This search concerns AlGa3O6 (Cm). We want the pressure at which its volume per atom is 9.526 Å³, within 0.030 Å³. All runs use PET-OMAD-S+D3(BJ) in UPET 0.3.1. Only the settings 0, 2.5, 5, 7.5 and 10 GPa can be used for the runs.

The first run is at 0 GPa. It gives 10.068 Å³.
So far the result is too high. We use a known fact here: pressure lowers the volume per atom. This points to 5 GPa, which gives 9.799 Å³.
A straight line through the last two runs reaches the target at about 10.1 GPa. The nearest available setting is 10 GPa. It gives 9.545 Å³.
This is close enough to 9.526 Å³. We stop after three runs.